For TaSeN (P2_1/c), I searched for the strain along [010] under uniaxial stress that sets its volume per atom to 14.39 Å³, within 0.01 Å³, using PBEsol in VASP. Only the following settings could be computed: -1.6, -0.8, 0, +0.8 and +1.6 %.

My first run, at 0 %, gives 14.35 Å³.

So far the value was too low. It is well established that stretching a crystal usually gives it more volume, so the next setting to try was +0.8 %, and it gave 14.39 Å³.

That result lies within the tolerance, so two runs were all it took.